You want to know which of 13 crystals that contain scandium comes to a band gap of 1.444 eV, give or take 0.100 eV. I work through them one at a time with PBEsol in Quantum ESPRESSO 7.5. The table below lists the mean nearest-neighbour distance of each candidate from earlier calculations.

| candidate | structure | mean nearest-neighbour distance (Å) |
|---|---|---|
| SrScSi2Sn2 | Amm2 | 2.88 |
| ScNO4 | I4_1/amd | 1.50 |
| ScGa2InO6 | P3m1 | 2.01 |
| LaMgScO4 | I4mm | 1.97 |
| Sc5Al3N8 | R-3m | 2.14 |
| Sr2ScNbO6 | Pmm2 | 2.09 |
| KScO2 | R-3m | 2.28 |
| ScAg3C | Pm-3m | 2.33 |
| Y2ScGaN4 | P-42m | 2.09 |
| ScP2S4Br | P4/mmm | 2.38 |
| YSc4N5 | R-3m | 2.26 |
| ScAl2InSe6 | Cm | 2.50 |
| YSc2N3 | P2_1/m | 2.25 |

The choice follows a trend from earlier results for crystals that contain scandium: a larger mean nearest-neighbour distance mostly comes with a smaller band gap. The first candidate is YSc2N3, with a band gap of 0.000 eV. Since the result lies below the target, I pick LaMgScO4, whose mean nearest-neighbour distance is smaller at 1.97 Å. It gives 2.741 eV. Since the result lies above the target, I pick Sc5Al3N8, whose mean nearest-neighbour distance is larger at 2.14 Å. It gives 0.358 eV. Too low, so I move to a smaller mean nearest-neighbour distance. ScGa2InO6 has 2.01 Å and comes out at 2.006 eV. Too high, so I move to a larger mean nearest-neighbour distance. Sr2ScNbO6 has 2.09 Å and comes out at 1.434 eV. The search ends with Sr2ScNbO6 at 1.434 eV, after five runs.